The target is a density of 18.01 g/cm³ for Pt3Sn (Cu3Au type), within 0.03 g/cm³, and the setting to find is the pressure. The runs used PET-OMat-S in UPET. We can only run the calculations at 0, 2, 4, 6 and 8 GPa.

At 4 GPa, the first run gives 17.83 g/cm³.

The value so far is too low. Since pressure raises the density, the next run was 8 GPa, which gave 18.15 g/cm³.

The linear estimate from the last two runs is about 6.3 GPa. The closest setting available is 6 GPa, giving 17.99 g/cm³.

This meets the target of 18.01 g/cm³ within the tolerance, and the search stops after three runs.